For TaSiC2 (P3m1), the pressure is sought at which the density equals 8.073 g/cm³ to within 0.010 g/cm³. The runs were made in VASP with PBEsol. Only the settings 0, 1.5, 3 and 6 GPa are available for the runs.

A first run was made at 6 GPa, giving 8.173 g/cm³. The value obtained so far is too high. Since pressure raises the density, the next run is made with 1.5 GPa, which gives 8.012 g/cm³. A linear estimate from the last two runs places the target near 3.2 GPa. The closest available setting is 3 GPa, where 8.067 g/cm³ was obtained. As the target is reached within the tolerance, the search is stopped. Three runs were made in all.